Search among arsenic-doped crystals for a given substitution energy

Among 9 arsenic-doped crystals, a crystal with a substitution energy of 0.932 eV is sought, within a tolerance of 0.090 eV. Each candidate is calculated in turn, with MACE-MPA-0+D3(BJ) in MACE 0.3.16.

The table below lists the change in volume per atom of the candidates, taken from previous calculations.

```
candidate	crystal structure	defect	change in volume (%)
Mg2GaCuSe4	I-42m	As-doped, cell of 40 atoms	0.17
ZnCdSeS	Pmm2	As-doped, cell of 32 atoms	0.90
ZrHfSeS3	P3m1	As-doped, cell of 36 atoms	-0.36
Al8Se7S	P3m1	As-doped, cell of 64 atoms	0.52
La2O3	P-3m1	As-doped, cell of 30 atoms	6.02
W3MoTe2Se6	P3m1	As-doped, cell of 48 atoms	-0.16
Sb4Te5Se	P2/m	As-doped, cell of 40 atoms	-0.68
Ca3SnO	Pm-3m	As-doped, cell of 40 atoms	-0.87
ZrTiSe2S2	P3m1	As-doped, cell of 24 atoms	0.18
```

Among arsenic-doped crystals, a larger change in volume per atom has in earlier results mostly gone with a higher substitution energy, and the selection is made accordingly.

For As-doped Ca3SnO, the first candidate, the calculation gave −0.269 eV. As the value is too low, the search moved to a larger change in volume per atom, choosing As-doped ZrTiSe2S2 (0.18 %). The calculation gave 1.819 eV. The straight line through the two latest results met the target at a change in volume per atom of about −0.27 %, and As-doped ZrHfSeS3, at −0.36 %, was the nearest candidate left. It gave 2.090 eV. For As-doped ZrHfSeS3, the result moved in the wrong direction. This shows that the change in volume per atom is not all that matters. The search continues with the remaining candidates. As the value is too high, the search moved to a smaller change in volume per atom, choosing As-doped Sb4Te5Se (−0.68 %). The calculation gave 0.945 eV. The result matches the target of 0.932 eV, so this is the crystal that was looked for. The search took four runs.